Among 11 crystals that contain silicon, which one has a band gap close to 4.234 eV? We accept anything within 0.100 eV. Each run is an LDA+U calculation in SIESTA 5.4.2. The atoms were not relaxed in these runs. That step had been done before, with PBE. One thing is known in advance: the mean atomic mass. This table gives it for each candidate.

<table>
<tr><th>candidate</th><th>mean atomic mass (u)</th></tr>
<tr><td>Si2GeO6 (C2)</td><td>24.98</td></tr>
<tr><td>ZrHfSi2N4O2 (P1)</td><td>41.39</td></tr>
<tr><td>TiSi2O6 (C2)</td><td>22.23</td></tr>
<tr><td>TiSiO4 (F-43m)</td><td>23.32</td></tr>
<tr><td>Si2SnO6 (C2)</td><td>30.10</td></tr>
<tr><td>SiGeO4 (F-43m)</td><td>27.45</td></tr>
<tr><td>HfSi2PbN4O2 (P1)</td><td>52.99</td></tr>
<tr><td>SnSiO4 (F-43m)</td><td>35.13</td></tr>
<tr><td>HfTiSi2N4O2 (P1)</td><td>37.06</td></tr>
<tr><td>HfSi2GeO8 (P2/m)</td><td>36.27</td></tr>
<tr><td>Si2CO6 (C2)</td><td>18.24</td></tr>
</table>

Earlier results give us a hint for crystals that contain silicon. Those with a higher mean atomic mass mostly have a smaller band gap. We let this guide the choice.

1. First up is HfSi2GeO8, which gives 1.616 eV.
2. The result is too low, so the next mean atomic mass should be lower. TiSi2O6 has 22.23 u. It gives 4.389 eV.
3. Fit a line through the two latest results. It suggests a mean atomic mass of roughly 23.01 u. Among the rest, TiSiO4 is closest with 23.32 u. That gives 4.172 eV.

That result falls inside the tolerance. The search ends here with this crystal, after three runs.